We want to find the biaxial strain in the (010) plane at which AlGa2InP4 (Pm) has a minimum direct gap of 0.985 eV, to within 0.010 eV, using PBE in VASP 6.6.1. Runs are only possible at the following settings: 0, +0.5, +1 and +1.5 %.

The search begins at 0 %, where the value is 1.069 eV. Since the extreme setting we began with gave a value that was too high, the search could only proceed in one direction. Running +1 % next gave 0.950 eV. Fitting a straight line through the two most recent results gives about +0.71 %, and the nearest setting, +0.5 %, yields 1.012 eV. The search ends without a setting that meets the tolerance. The target of 0.985 eV lies between the results for the neighbouring settings +0.5 % and +1 %, but neither comes close enough. The nearer of the two is +0.5 %, with 1.012 eV, and a straight line between the two results reaches the target at about +0.72 %.

The runs discussed so far are summarised below, from first to last.

| strain (%) | minimum direct gap (eV) |
|---|---|
| 0 | 1.069 |
| 1 | 0.950 |
| 0.5 | 1.012 |